The refractive index of crystals that contain potassium and the search for a match

The search covers 11 crystals that contain potassium. The goal is a refractive index of 2.623, within 0.020. One by one, candidates get a PBEsol calculation in VASP. Past calculations have worked out the band gap for each of these crystals. The table below collects them.

<table>
<tr><th>candidate</th><th>structure</th><th>band gap (eV)</th></tr>
<tr><td>K2IBrO6</td><td>R3m</td><td>2.801</td></tr>
<tr><td>KNa2AgO2</td><td>I4mm</td><td>1.777</td></tr>
<tr><td>KCSN</td><td>Pbcm</td><td>3.917</td></tr>
<tr><td>K2O</td><td>antifluorite</td><td>1.847</td></tr>
<tr><td>K2PtCl6</td><td>P4/mnc</td><td>1.730</td></tr>
<tr><td>K2Mg2SbP</td><td>Imma</td><td>1.442</td></tr>
<tr><td>KTaO3</td><td>R-3</td><td>4.506</td></tr>
<tr><td>K2Al2Sb2O7</td><td>P-3m1</td><td>3.383</td></tr>
<tr><td>KLaZr2O6</td><td>Fm-3m</td><td>2.636</td></tr>
<tr><td>K4HI3</td><td>Pm-3m</td><td>2.974</td></tr>
<tr><td>K2CaMgF6</td><td>Fm-3m</td><td>6.680</td></tr>
</table>

For crystals that contain potassium, earlier results point one way. When the band gap is larger, the refractive index is mostly lower. That helps decide which candidate to try. We start with KLaZr2O6. The result is 2.261. That falls short. Next is K2Mg2SbP, whose band gap is smaller at 1.442 eV. The calculation yields 2.631. So the search has found its crystal. It took two runs.